We ask at which biaxial strain in the (100) plane the mean nearest-neighbour distance of ZrTiSi2 (P2_1/m) reaches 2.488 Å, within 0.003 Å. We answer this with PBEsol calculations in GPAW. Calculations are available only at -4.5, -3, -1.5 and 0 %.

The first run, at 0 %, gives 2.530 Å. The current result is too high. It is known that stretching a crystal usually moves its atoms apart. This points to -1.5 %, which yields 2.511 Å. A straight line through the last two runs reaches the target near -3.3 %. The nearest available setting is -3 %. It gives 2.488 Å. This is within the tolerance, so no further run is needed.

The following table records each run in the sequence in which it was carried out.

| strain (%) | mean nearest-neighbour distance (Å) |
|---|---|
| 0 | 2.530 |
| -1.5 | 2.511 |
| -3 | 2.488 |